The question is which of 9 single layers has an electron affinity of 5.452 eV, within 0.060 eV. The electron affinity is calculated for one candidate at a time with LDA in VASP. Before these calculations, all structures were relaxed with PBEsol. The table below lists one value per candidate. That value is the band gap, taken from earlier calculations.

| candidate | band gap (eV) |
|---|---|
| In2S3 | 1.6 |
| NbRhS4 | 0.2 |
| ZrPtS4 | 0.7 |
| InCl3 | 3.9 |
| Hf2TiSnS8 | 0.4 |
| WTeSe | 1.4 |
| CuSbBr4 | 0.6 |
| ZrSnS4 | 0.1 |
| Sn2SeS3 | 0.8 |

The choice of candidate follows a rule for single layers. In earlier results, a larger band gap mostly came with a smaller electron affinity.

Candidate one is InCl3. The calculated value is 4.453 eV. The result falls short. Next comes In2S3, with a smaller band gap of 1.6 eV. The calculation gives 4.449 eV. The step to In2S3 went the wrong way. The rule of thumb does not always hold. The band gap is one factor among others. A result that is too low calls for a smaller band gap. The candidate Hf2TiSnS8 has 0.4 eV. It yields 6.011 eV. If the last two results are joined by a straight line, the target corresponds to a band gap of roughly 0.8 eV. Among those not yet calculated, Sn2SeS3 (0.8 eV) is nearest, and the result is 5.512 eV. This result meets the target of 5.452 eV. The search ends with this crystal.